### Search over strain along [010] under uniaxial stress for a target uniaxial stress in Mg3Zn3Al4N8 (C2)

This entry tracks a search over strain along [010] under uniaxial stress for Mg3Zn3Al4N8 (C2). The target is a uniaxial stress of 2.812 GPa within 0.500 GPa, and each run uses PBEsol in VASP. Of all possible settings, only -3, -1.5, +1.5 and +3 % can be used in a run.

Run 1, at +3 %, comes out at 5.101 GPa. Current result is too high, and more stretching needs more tensile stress. That points to −1.5 %, which comes out at −2.850 GPa.

The target should fall at about +1.7 %, going by a straight line through the last two runs. +1.5 % is the nearest available choice and gives 2.651 GPa. Close enough to 2.812 GPa. Done after three runs.